For Hf5NbN6 (C2/m), find the biaxial strain in the (001) plane that gives a density of 12.60 g/cm³, within 0.02 g/cm³. Method PBE, program VASP. Only -1.5, -0.75, 0, +0.75 and +1.5 % are available as settings.

Run 1, at 0 %, gives 12.83 g/cm³. The value is too high. Since stretching a crystal usually lowers its density, the next setting is +1.5 %, which gives 12.59 g/cm³. That meets the target of 12.60 g/cm³ within tolerance after two runs. Search complete.